This search looks for the thickness of a film with (11-20) faces at which the band gap of KBrO3 (R3m) comes to 4.156 eV, within 0.020 eV, using PBEsol+D3 in SIESTA. A relaxation with r2SCAN precedes these calculations and supplies the crystal structures. The search is limited to the settings 8.9, 11.8, 14.8 and 17.8 Å.

The search begins at 11.8 Å, with a result of 4.012 eV.

The first result falls short of the target, but one point does not fix the direction. A run at 17.8 Å gives 3.821 eV.

The result moves away from the target, so we reverse the direction and run at 8.9 Å, obtaining 4.144 eV.

This value falls within the tolerance, and the search concludes.

The following table collects every run from this report in the order of execution.

```
thickness (Å)  band gap (eV)
11.8                   4.012
17.8                   3.821
8.9                    4.144
```